Which of 15 crystals of space group P3m1 that contain mercury has an elastic constant C13 of 12.13 GPa within 0.70 GPa? Elastic constant C13 is calculated one candidate at a time with PET-OMat-S in UPET. Earlier calculations give the mean nearest-neighbour distance of each candidate:

| candidate | mean nearest-neighbour distance (Å) |
|---|---|
| HgCdTe2 | 2.8758 |
| MgCdHgTe3 | 2.8482 |
| Be2HgTe2S | 2.3627 |
| K3NaHg8 | 3.3304 |
| MgCdHgSe3 | 2.6492 |
| Cd2HgSeS2 | 2.5963 |
| MgCdHgS3 | 2.5242 |
| ZnHgSe2 | 2.5465 |
| CdHgSnSe3 | 2.7396 |
| Cd2Hg2TeS3 | 2.6088 |
| ZnCd2Hg3Te6 | 2.8260 |
| Mg5HgTeSe5 | 2.6266 |
| Hg3SeS2 | 2.6135 |
| Hg3Te2S | 2.7380 |
| MgHg5Te3Se3 | 2.7489 |

The search is guided by earlier results for crystals of space group P3m1 that contain mercury: where the mean nearest-neighbour distance is larger, the elastic constant C13 is mostly lower.

The first candidate, Be2HgTe2S, gives 38.76 GPa. The result is too high, which points to a larger mean nearest-neighbour distance. The next candidate is therefore K3NaHg8, with a mean nearest-neighbour distance of 3.3304 Å, and it gives 11.77 GPa. This crystal is the one looked for, and the search ends here.